# Searching crystals that contain aluminium for a crystal with a target Young's modulus

Goal: a Young's modulus of 289.1 GPa (tolerance 4.0 GPa) among 11 crystals that contain aluminium. Method: PET-OMat-S in UPET, one candidate per run.

From earlier calculations I already have the formation energy for every candidate, as shown in the following table.

| candidate | formation energy (eV/atom) |
|---|---|
| Ta2Al3 (P4/m) | -0.246 |
| Nb4Al6Ag3Si3 (Pmm2) | -0.220 |
| ScAlGa2N4 (Pm) | -0.990 |
| V3Al2Mo3 (Pmm2) | -0.136 |
| Al4PN3 (R3m) | -1.010 |
| AlNiCu (I4mm) | -0.346 |
| AlGa7Sb8 (P-4m2) | -0.141 |
| Al8Pt3Ru5 (Pm-3m) | -0.869 |
| Al3Ga2Ni5 (P4/mmm) | -0.535 |
| AlCu3 (Cu3Au type) | -0.184 |
| AlGa2PN2 (P3m1) | -0.398 |

Earlier results for crystals that contain aluminium link the two properties: a higher formation energy mostly means a lower Young's modulus. I pick the candidate accordingly. My first calculation was for Ta2Al3. It gave 197.3 GPa. The result is below the target. Next came Al8Pt3Ru5, with a lower formation energy of -0.869 eV/atom, which gave 290.5 GPa. This crystal is the one I was looking for.